# A target change in volume per atom among gold-doped crystals

Among 13 gold-doped crystals, a crystal with a change in volume per atom of 2.588 % within 0.100 % is sought. The change in volume per atom is calculated for one candidate at a time, with PET-OMat-S in UPET 0.3.1.

For each candidate, the distance to the site's neighbours has been obtained in earlier calculations. The values are as follows.

```
candidate	crystal structure	defect	mean distance to neighbours (Å)
NiSi2	fluorite	Au-doped, cell of 24 atoms	2.53
FeAl2O4	spinel	Au-doped, cell of 28 atoms	2.16
AlCoCu2	P4mm	Au-doped, cell of 32 atoms	2.73
Mg2ZnO3	P2/m	Au-doped, cell of 48 atoms	2.32
Co3Rh	Cu3Au type	Au-doped, cell of 32 atoms	2.61
ThPd	Pnma	Au-doped, cell of 32 atoms	3.10
CoSi2	R-3m	Au-doped, −1% biaxial strain in the (111) plane, cell of 24 atoms	2.50
MgSiN2	R-3m	Au-doped, cell of 28 atoms	2.30
Ti2MnNiO6	R3	Au-doped, cell of 40 atoms	2.52
MgZnO2	Pmmm	Au-doped, cell of 48 atoms	2.30
ThNi2	cubic Laves	Au-doped, cell of 24 atoms	2.68
ZrPd7As2	I4/mmm	Au-doped, cell of 30 atoms	2.87
Sb	R-3m	Au-doped, cell of 32 atoms	3.01
```

Among gold-doped crystals, a larger distance to the site's neighbours has mostly gone with a smaller change in volume per atom in earlier results. The choice of candidate is guided by this.

The change in volume per atom of Au-doped AlCoCu2, taken first, comes out as 1.865 %.

With the result too low, Au-doped ThNi2 is calculated next, as its distance to the site's neighbours of 2.68 Å is smaller. The value obtained is 2.485 %.

A smaller distance to the site's neighbours is sought because the last value is too low. The candidate Au-doped Co3Rh (2.61 Å) is taken and gives 0.942 %.

A step away from the target is seen for Au-doped Co3Rh, against the rule of thumb. The distance to the site's neighbours is thus not all that matters. The search is resumed. As the last value lies below the target, Au-doped Mg2ZnO3, with a smaller distance to the site's neighbours of 2.32 Å, follows. It yields 2.063 %.

By linear estimate, the target corresponds to a distance to the site's neighbours of about 2.18 Å. The next candidate is therefore Au-doped FeAl2O4, whose distance to the site's neighbours is 2.16 Å. It gives 2.654 %.

This crystal is therefore the one sought, and the search ends after five runs.